Among 13 crystals of three elements, we looked for one with a density of 4.6 g/cm³, within 0.2 g/cm³. The density was calculated with rVV10 in the unnamed code, candidate by candidate. The table below lists the known mean atomic mass of each candidate.

```
candidate	structure	mean atomic mass (u)
Zr4Te7Se	P3m1	111.42
B2PN	P-6m2	16.65
Pt3Se2S4	P-3m1	96.82
W2MoTe6	P3m1	136.58
Te4H6C13	P-1	29.24
Ge2SeS	P2_1/m	64.07
SnSeS	P2/m	76.58
Pb2SO	P-4m2	115.61
Mo5Te2Se8	Cm	91.11
ScSiS3	P-31m	33.84
Ga3InTe4	P3m1	104.30
InBN2	P-3m1	38.41
Ge3Se2S4	P-3m1	56.01
```

For crystals of three elements, earlier data linked mean atomic mass and density. A higher mean atomic mass mostly came with a higher density. That guided which candidate we tried. We started with Mo5Te2Se8. It gave 6.7 g/cm³. Too high. The next candidate needed a lower mean atomic mass. Ge3Se2S4 had 56.01 u and gave 4.3 g/cm³. Fitting a straight line to the last two results gave a mean atomic mass of about 60.40 u. The next run was on Ge2SeS, with 64.07 u. The value was 4.5 g/cm³. That was within the tolerance, so this crystal was the one sought. No more crystals were tried.